A target formation energy among crystals of space group P4/mmm

Which of 14 crystals of space group P4/mmm has a formation energy of -1.8742 eV/atom, within 0.0800 eV/atom? Calculations with PBEsol in the unnamed plane-wave code are run for one candidate at a time.

The following table gives the known mean atomic mass of each candidate.

| candidate | mean atomic mass (u) |
|---|---|
| Zr3NbN4 | 52.83 |
| CoNi6Pd | 64.69 |
| FeHgPb2O4 | 91.85 |
| YInF6 | 39.71 |
| TaAlCu2 | 83.76 |
| SrTiGa2O6 | 37.09 |
| ZrHfTi2N4 | 52.68 |
| TaAl5CuW | 70.41 |
| CrMoC2 | 42.99 |
| TaRu3Si2 | 90.05 |
| ScGaN2 | 35.67 |
| Pd4SiGe | 87.73 |
| MgZr2IN3 | 53.67 |
| CuSn3 | 104.92 |

Earlier work on crystals of space group P4/mmm links the mean atomic mass to the formation energy. Where the mean atomic mass is higher, the formation energy is mostly higher as well. This guides the selection.

1. The first candidate is MgZr2IN3. Its formation energy comes out as -1.3459 eV/atom.
2. The value exceeds the target, so the search moves to a lower mean atomic mass. The next candidate, YInF6, has 39.71 u. It yields -3.2817 eV/atom.
3. Drawing a straight line through the two latest results gives a mean atomic mass of roughly 49.86 u. Among those left, ZrHfTi2N4 lies nearest, at 52.68 u. It yields -1.8562 eV/atom.

This is the crystal that was looked for. No further candidate needs to be examined.